Which of the gallium-doped crystals that contain nitrogen meets a set gap between filled and empty levels

This search looked for a gap between filled and empty levels of 0.87 eV, within 0.04 eV, among 10 gallium-doped crystals that contain nitrogen. The gap between filled and empty levels was computed candidate by candidate with PBE in VASP 6.6.1.

Each candidate's distance to the site's neighbours, as obtained in earlier calculations, is given in the following table.

```
candidate   crystal structure                      defect  mean distance to neighbours (Å)
AlIn7N8                    Pm  Ga-doped, cell of 32 atoms                            2.009
Sc2Al2InN5               R-3m  Ga-doped, cell of 40 atoms                            2.158
ScN                 rock salt  Ga-doped, cell of 32 atoms                            2.246
Si2GeN4                    Cc  Ga-doped, cell of 28 atoms                            1.907
Ge3N4                   I-43d  Ga-doped, cell of 28 atoms                            1.927
Si3Ge2SnN8                 C2  Ga-doped, cell of 28 atoms                            1.928
Al2InN3                  P3m1  Ga-doped, cell of 36 atoms                            2.013
In2PN                    P3m1  Ga-doped, cell of 36 atoms                            2.206
Sc2AlInN4                C2/m  Ga-doped, cell of 32 atoms                            2.216
YSc2InN4               I4/mmm  Ga-doped, cell of 32 atoms                            2.340
```

For gallium-doped crystals that contain nitrogen, earlier results indicated that the gap between filled and empty levels was mostly larger when the distance to the site's neighbours was larger. Candidates were picked on that basis.

The first calculation, for Ga-doped Si2GeN4, returned 0.00 eV. Since the value fell short of the target, Ga-doped Sc2Al2InN5 was chosen for its larger distance to the site's neighbours of 2.158 Å. Its result was 0.90 eV. Target met by Ga-doped Sc2Al2InN5: 0.90 eV, after two runs.